The workflow calculates the density of states near the Fermi level of 8 crystals of space group I4/mmm, one at a time. It stops when a result lies within 0.020 states/eV per atom of 0.413 states/eV per atom. The calculations use WC in FLEUR. The calculations start from structures that had already been relaxed with LDA.

The mean atomic mass of every candidate is already known and is listed below.

\begin{tabular}{lr}
\hline
candidate & mean atomic mass (u) \\
\hline
CdAg3 & 109.00 \\
CaAg3 & 90.92 \\
YIr2Si2 & 105.90 \\
LiAg3 & 82.64 \\
MgAg3 & 86.98 \\
Fe2Ni & 56.79 \\
Ni & 58.69 \\
Ba2IrO4 & 75.84 \\
\hline
\end{tabular}

Among crystals of space group I4/mmm, a higher mean atomic mass mostly goes with a lower density of states near the Fermi level. The search uses this to choose the next candidate.

1. The search begins with CdAg3, which gives a density of states near the Fermi level of 0.262 states/eV per atom.
2. This result is too low. The next candidate therefore has a lower mean atomic mass. It is YIr2Si2, with a mean atomic mass of 105.90 u. Its result is 0.337 states/eV per atom.
3. The value falls short of the target. A crystal with a lower mean atomic mass is chosen next: CaAg3, at 90.92 u. It gives 0.420 states/eV per atom.

This is the crystal the search was looking for. It was found after three runs.